### Finding the strain along [010] under uniaxial stress at which Zr4Fe3Mo5 (C2/m) attains a chosen volume per atom

At what strain along [010] under uniaxial stress does Zr4Fe3Mo5 (C2/m) reach a volume per atom of 16.78 Å³, within 0.01 Å³? I addressed this with a series of PET-OMat-S calculations in UPET 0.3.1. Calculations can be carried out only at the following settings: -1, 0, +1 and +2 %.

My first run used 0 % and gave a value of 16.72 Å³. Given that stretching a crystal usually gives it more volume, and that the value so far was too low, the appropriate next setting was +1 %. At this setting I found 16.75 Å³. A linear estimate from the last two runs places the target near +2.0 %. I therefore ran at +2 %, the closest setting available, and obtained 16.78 Å³. The result agrees with the target within the tolerance, and the search was complete after three runs.